We search 11 crystals of space group Cm that contain phosphorus for a density of 5.158 g/cm³, within 0.100 g/cm³, calculating one candidate at a time with LDA in SIESTA. The mean atomic mass of each candidate is already known and is listed below.

```json
[
  {"candidate": "Al3SbPN", "mean atomic mass (u)": 41},
  {"candidate": "AlB2PN2", "mean atomic mass (u)": 18},
  {"candidate": "Al4B3P7", "mean atomic mass (u)": 26},
  {"candidate": "AlBP2", "mean atomic mass (u)": 25},
  {"candidate": "Ga4Bi2AsP", "mean atomic mass (u)": 100},
  {"candidate": "HfGeSn2P4", "mean atomic mass (u)": 77},
  {"candidate": "AlIn2AsP2", "mean atomic mass (u)": 66},
  {"candidate": "In4As2PN", "mean atomic mass (u)": 82},
  {"candidate": "Ga4In2As3P3", "mean atomic mass (u)": 69},
  {"candidate": "AlSb2AsP2", "mean atomic mass (u)": 68},
  {"candidate": "Ga6Sb2As3P", "mean atomic mass (u)": 76}
]
```

The choice is guided by earlier results for crystals of space group Cm that contain phosphorus, in which a higher mean atomic mass mostly coincides with a higher density.

The first candidate is Ga4Bi2AsP, with a density of 6.392 g/cm³.

The value is too high, so we turn to HfGeSn2P4, whose mean atomic mass is lower at 77 u. Its result is 5.164 g/cm³.

With a result inside the tolerance, this is the crystal sought, found after two runs.